**Locating a target net spin moment per atom among crystals of three elements**

Which of 10 crystals of three elements has a net spin moment per atom of 0.68 μB, within 0.05 μB? We answer this by calculating candidates one by one with LAK in VASP. Before these calculations, all structures were relaxed with PBEsol.

Earlier calculations give the density of states near the Fermi level for every candidate, as listed in the following table.

| candidate | structure | DOS within 0.2 eV of the Fermi level (states/eV per atom) |
|---|---|---|
| Al5CoW2 | P4/mmm | 0.261 |
| InFeMo | I4mm | 0.511 |
| NbMnSi | P-62m | 0.651 |
| Sr2Ir2O5 | P4/mmm | 0.294 |
| Fe2NF | R-3m | 0.567 |
| NiCuCl4 | Cmmm | 0.637 |
| Co4GeSn | P-6m2 | 1.026 |
| Co2NiRu | P4/mmm | 0.765 |
| Nb2CrN3 | I4/mmm | 0.388 |
| MnPdTe2 | P-3m1 | 0.453 |

In earlier results for crystals of three elements, the density of states near the Fermi level and the net spin moment per atom mostly rise together, those with a higher density of states near the Fermi level having a larger net spin moment per atom. We follow this trend in choosing.

Starting with Al5CoW2, we obtain 0.25 μB. Being below the target, this points to a higher density of states near the Fermi level, so we try InFeMo at 0.511 states/eV per atom. It yields 0.65 μB. It matches the target of 0.68 μB, and the search stops with this crystal.